# Target density for SrRu2O6 (P-31m): a search over biaxial strain in the (10-10) plane

At which biaxial strain in the (10-10) plane does the density of SrRu2O6 (P-31m) come to 5.26 g/cm³, within 0.01 g/cm³? Calculations with PBEsol, run in the unnamed plane-wave code, are used to settle this. Calculations are limited to a fixed set of settings, namely -1.6, -0.8, 0, +0.8 and +1.6 %.

At +1.6 %, the starting point, the result is 5.21 g/cm³. It is known that stretching a crystal usually lowers its density. With the value so far too low, the workflow continues on the side this indicates and calculates +0.8 %, which yields 5.26 g/cm³. Since the result falls inside the tolerance, the search is complete after two runs.